### Screening crystals of space group P4/mmm for a target volume per atom

We search 12 crystals of space group P4/mmm for one with a volume per atom of 11.88 Å³. A deviation of up to 0.60 Å³ is accepted. Each candidate is calculated in turn with PBE in Quantum ESPRESSO. For every candidate, the mean atomic mass is known beforehand. The following table gives it.

```
candidate  mean atomic mass (u)
RuMo                      98.51
Mn2NiAu                   91.38
BaSc2HfO6                 50.17
MnNi9Pt2                  81.11
LuYAl2O6                  41.38
YCoGe5                    73.00
MgPbSeS                   85.63
GaFe2NiN                  50.82
FeCo2Ni                   58.10
GeSnTeS                   87.75
MnFePd6                   93.66
La2VFeO6                  48.06
```

We use a rule from earlier results for crystals of space group P4/mmm. In these crystals, the volume per atom mostly rises with the mean atomic mass. So a higher mean atomic mass points to a larger volume per atom.

First, BaSc2HfO6 is calculated. Its volume per atom is 13.13 Å³. The value is too high. We therefore choose a crystal with a lower mean atomic mass. That crystal is La2VFeO6, with 48.06 u. It gives 11.88 Å³. La2VFeO6 meets the target. Its value is 11.88 Å³.